Which of 12 crystals of space group C2/m has a longitudinal speed of sound of 6.721 km/s, within 0.200 km/s? We calculate the longitudinal speed of sound with MACE-MPA-0 in MACE, one candidate at a time. We already know the mean atomic mass of every candidate, as the table shows.

| candidate | mean atomic mass (u) |
|---|---|
| Zr3Hf2O10 | 52.71 |
| Hf5NbN6 | 89.12 |
| Hf3WO8 | 70.61 |
| ScGaO3 | 32.54 |
| Mg8ZnCdO10 | 26.61 |
| CoRu | 80.00 |
| Ni3Pd2 | 77.78 |
| CuAu2Sn3 | 135.60 |
| Co3Ni2Si10 | 38.34 |
| K2TlBi3S6 | 91.82 |
| Al4Cu | 34.29 |
| Zr5WN6 | 60.33 |

For crystals of space group C2/m, earlier results link a higher mean atomic mass to a lower longitudinal speed of sound in most cases. We let this steer the search. Our first choice, K2TlBi3S6, yields 3.421 km/s. That is too low, so we turn to a crystal with a lower mean atomic mass: Mg8ZnCdO10, with 26.61 u. It gives 7.860 km/s. A straight line through the last two results puts the target at a mean atomic mass of about 43.34 u. Of the candidates left, Co3Ni2Si10 comes nearest (38.34 u), and it gives 7.608 km/s. We fit a straight line to the last two results and read off a mean atomic mass of about 79.63 u. Next is CoRu, whose mean atomic mass of 80.00 u is closest. It gives 6.286 km/s. A linear estimate from the last two results points to a mean atomic mass of about 66.29 u. We take Hf3WO8, at 70.61 u the closest remaining candidate, and obtain 5.800 km/s. Against the rule of thumb, Hf3WO8 leaves us further from the target, which shows the limits of the mean atomic mass as a guide. Since the value lies below the target, we move to a lower mean atomic mass and take Zr3Hf2O10, at 52.71 u. It yields 6.765 km/s. So this is the crystal we want. The search takes six runs in total.